The lattice parameter c of Zr2TiPtSi4 (Pm) is to be brought to 6.9623 Å, within 0.0200 Å, by adjusting the share of Si replaced by Zn. Each setting is calculated with PBE using VASP. Calculations are available only at the following settings: 0, 6.25, 12.5 and 25 %.

Starting at 12.5 %, the result is 6.7173 Å.

The value is too low. As a single run gives no direction, a second is made at 25 %, giving 6.6422 Å.

The step went the wrong way. A run on the other side, at 6.25 %, yields 6.9631 Å.

This value is acceptable, being within the tolerance, and the search concludes with three runs in all.